A survey of crystals of three elements in search of a wanted density

We want to find, among 13 crystals of three elements, one whose density is 5.41 g/cm³ to within 0.30 g/cm³. Each candidate is calculated in turn with WC in ABINIT.

The following table gives the known mean atomic mass for every candidate.

| candidate | structure | mean atomic mass (u) |
|---|---|---|
| CdZnS2 | P3m1 | 60.48 |
| BaTiO3 | cubic perovskite | 46.64 |
| SrZrO3 | cubic perovskite | 45.37 |
| Li6SbAs | P4/mmm | 29.79 |
| In3BN4 | P3m1 | 51.41 |
| RbGeI3 | cubic perovskite | 107.76 |
| HfNbC2 | P4/mmm | 73.85 |
| LiGa2Ru | Heusler | 61.86 |
| RbMgF3 | cubic perovskite | 33.35 |
| HfTaC2 | P4/mmm | 95.87 |
| ZrIrAs | half-Heusler | 119.46 |
| CsPbI3 | cubic perovskite | 144.16 |
| MgBe2N2 | P-3m1 | 14.07 |

For crystals of three elements, a higher mean atomic mass mostly goes with a higher density, as earlier results show. We use this to choose among the candidates. The first candidate is LiGa2Ru, and its density comes out as 7.61 g/cm³. This is too high, so we turn to a crystal with a lower mean atomic mass: RbMgF3, with 33.35 u. It gives 4.11 g/cm³. Joining the two most recent results by a straight line, the target should lie at a mean atomic mass of roughly 43.94 u. We therefore try SrZrO3 (45.37 u) and obtain 5.35 g/cm³. This is the crystal that was sought, so the search ends here.